Among 8 crystals of four elements, one with a formation energy of -0.9426 eV/atom (tolerance 0.0900 eV/atom) is sought. Each candidate is calculated in turn with PBE in CP2K. Candidates with their known mean atomic mass:

| candidate | mean atomic mass (u) |
|---|---|
| ZrHfTi2O8 (P-4m2) | 41.12 |
| Li2NbSbO6 (Amm2) | 32.45 |
| LiAg2AsO4 (I-42m) | 45.20 |
| Nb2Mo2Si5Ge3 (Amm2) | 61.34 |
| Ca2MgZn2O5 (R3m) | 31.52 |
| Cd5Hg2Te6Se (Imm2) | 129.13 |
| Ca3AsPO8 (R3m) | 27.24 |
| Al2InBi2As (Cm) | 110.28 |

Earlier results for crystals of four elements show that those with a higher mean atomic mass mostly have a higher formation energy. This guides the choice.

First: Li2NbSbO6, giving -1.7883 eV/atom.

Too low, hence Nb2Mo2Si5Ge3, with mean atomic mass 61.34 u, which is higher. It gives -0.3074 eV/atom.

The last two results, joined by a straight line, point to a mean atomic mass near 48.95 u. LiAg2AsO4, at 45.20 u, comes nearest and gives -0.9164 eV/atom.

So this crystal is the one sought.